# PbSe (single layer): finding the biaxial strain in its plane that gives a chosen electron affinity

Which biaxial strain in its plane brings the electron affinity of PbSe (single layer) to 3.133 eV, within 0.010 eV? Calculations with PBEsol, carried out in VASP 6.6.1, settle this. Only the settings -2, -1, 0, +1 and +2 % can be computed.

At 0 %, the calculation yields 3.274 eV.

The value exceeds the target. To learn the direction, we try +1 %, which gives 3.336 eV.

A linear estimate from the last two runs puts the target near -2.3 %. We run at -2 %, the closest available setting, and obtain 3.137 eV.

The tolerance is satisfied. The search therefore ends.